**Finding a crystal with a set ionisation energy among films with (11-20) faces**

Task: among 9 films with (11-20) faces, find one with an ionisation energy of 5.5 eV ± 0.1 eV. Each candidate is calculated separately with PBE in GPAW 26.7.0. The candidates and their band gaps, as obtained in earlier calculations:

```
candidate          crystal structure   film  band gap (eV)
SrCaBr4(11-20)                  R-3m  5.2 Å           3.93
CaCN2(11-20)                    R-3m  7.4 Å           2.98
AlGaInAs3(11-20)                P3m1  6.2 Å           0.47
ScTaPd2Sn2(11-20)                R3m  4.5 Å           0.23
NaCuCl2(11-20)                  P3m1  6.1 Å           1.99
GeSn2C(11-20)                    R3m  4.0 Å           0.50
Cs2PdC2(11-20)                 P-3m1  5.8 Å           0.81
NaCaLaI6(11-20)                 P312  4.0 Å           2.30
ZnBeSe2(11-20)                  P3m1  7.7 Å           2.66
```

Guide for the choice: in earlier results for films with (11-20) faces, the ionisation energy was mostly higher where the band gap was larger.

1. We start with Cs2PdC2(11-20) and obtain 1.5 eV.
2. The value falls short of the target, so the next candidate has a larger band gap. SrCaBr4(11-20), at 3.93 eV, gives 6.2 eV.
3. Since that is too high, CaCN2(11-20), with a smaller band gap of 2.98 eV, is next. Result: 4.7 eV.

The search stops here. To reach the target of 5.5 eV, the crystal should have a band gap between 2.98 eV and 3.93 eV. No untried candidate lies in this window. The nearest value came from SrCaBr4(11-20): 6.2 eV.